**Finding the strain along [001] under uniaxial stress that gives FeSe2 (Pnnm) a desired transverse strain**

The question here is at which strain along [001] under uniaxial stress the transverse strain of FeSe2 (Pnnm) reaches 0.242 %, within 0.050 %. Calculations with PBEsol in VASP 6.6.1 are used to answer it. Calculations are available only at the following settings: -2, -1, +1 and +2 %.

At +1 %, the first run gives −0.235 %. With the result too low, we can rely on a simple physical fact: a crystal that is stretched in one direction usually shrinks across it. The setting that this suggests next is −1 %, and it gives 0.247 %. With that, the target is met within the tolerance, and the search ends.